We searched among 10 crystals that contain vanadium for one with a Young's modulus of 233 GPa, within 9 GPa, calculating the Young's modulus with PET-OMat-S in UPET for one candidate at a time. For each candidate, the formation energy obtained in earlier calculations is given in the table below.

| candidate | formation energy (eV/atom) |
|---|---|
| TaV2Mn3Sn2 (Amm2) | 0.028 |
| Y3V3Tl2C2 (P-4m2) | −0.100 |
| VFeP (half-Heusler) | −0.700 |
| V6PtSi (Pm-3) | −0.457 |
| NbV2In (Ama2) | 0.115 |
| VAu7 (Fm-3m) | 0.056 |
| Mg4VN4 (P-43m) | −0.395 |
| TiNbV2N4 (P3m1) | −1.169 |
| Nb2VCN2 (Amm2) | −0.837 |
| Nb2VSi6 (C222) | −0.499 |

Since earlier results for crystals that contain vanadium show that a lower Young's modulus is mostly found where the formation energy is higher, the search was directed accordingly. The initial calculation, for Y3V3Tl2C2, gives 133 GPa. The value falls short of the target, and we therefore selected Mg4VN4, whose formation energy of −0.395 eV/atom is lower. Its calculation gives 189 GPa. A straight line through the last two results puts the target at a formation energy of about −0.627 eV/atom. Of the candidates left, VFeP comes nearest, with −0.700 eV/atom. It gives 304 GPa. A straight line through the last two results puts the target at a formation energy of about −0.512 eV/atom. Of those left, Nb2VSi6 comes nearest (−0.499 eV/atom), and it gives 297 GPa. The value exceeds the target, and we therefore selected V6PtSi, whose formation energy of −0.457 eV/atom is higher. Its calculation gives 236 GPa. With agreement within the tolerance, this crystal is the one sought, found after five runs.